**Finding the strain along [100] under uniaxial stress that gives ZrTaNbN3 (Amm2) a chosen density**

The goal is the strain along [100] under uniaxial stress at which ZrTaNbN3 (Amm2) has a density of 10.339 g/cm³, to within 0.009 g/cm³. Each run uses PBEsol in VASP 6.6.1. The available settings are -1.5, -0.75, 0, +0.75 and +1.5 %. No others can be computed.

A first calculation at 0 % gives 10.386 g/cm³. So far the result is too high. We know that stretching a crystal usually lowers its density. That points to +1.5 %, which gives 10.298 g/cm³. By a linear estimate, the target lies at about +0.80 %. The closest available setting is +0.75 %, and it gives 10.343 g/cm³. The target is 10.339 g/cm³, and this result lies within the tolerance. We stop here.